The aim here is to find the shear strain between [001] and [110] at which CaSe (rock salt) has a minimum direct gap of 2.740 eV, give or take 0.005 eV, using calculations with PBEsol in VASP. The choice is limited, as the calculations can be carried out only at 0, +1.12, +2.25 and +3.38 %.

The opening run is made at 0 % and returns 2.842 eV. The search began at an extreme setting, and the result came out too high. That leaves settings on one side only. Trying +2.25 % next gives 2.775 eV. Drawing a straight line through the two most recent results puts the target near +3.4 %. We run at +3.38 %, the closest setting on offer, and get 2.739 eV. Close enough to the target of 2.740 eV, that result ends the search.